Dependence of the volume per atom of CaSiO3 (cubic perovskite) on biaxial strain in the (001) plane

For CaSiO3 (cubic perovskite), the biaxial strain in the (001) plane is sought at which the volume per atom equals 9.207 Å³ within 0.010 Å³. All runs use SevenNet-0 in SevenNet. Runs exist for -2.25, -1.5, -0.75 and 0 % only.

The first run, at 0 %, gives 9.369 Å³.

So far the result is too high, and stretching a crystal usually gives it more volume. The search therefore moves to −1.5 %, which gives 9.205 Å³.

The search is complete after two runs, since the result lies within the tolerance.

By interpolation, the setting for exactly 9.207 Å³ is about −1.482 %.